At which pressure does the band gap of AlGaIn2O6 (P-6m2) come to 2.29 eV, within 0.01 eV? The question is addressed by calculations with LDA, carried out in the unnamed plane-wave code. Because the runs were restricted to 0, 2, 4 and 8 GPa, intermediate settings are not considered here.

For the first run, at 0 GPa, the value obtained is 2.02 eV. Because the opening run at the extreme end of the range already produced a value below the target, the search could move in one direction only. At 4 GPa the result was 2.16 eV. According to a linear estimate from the last two runs, the target lies at about 7.7 GPa. A run at the nearest available setting, 8 GPa, gives 2.29 eV. With this value inside the tolerance, no further runs are needed.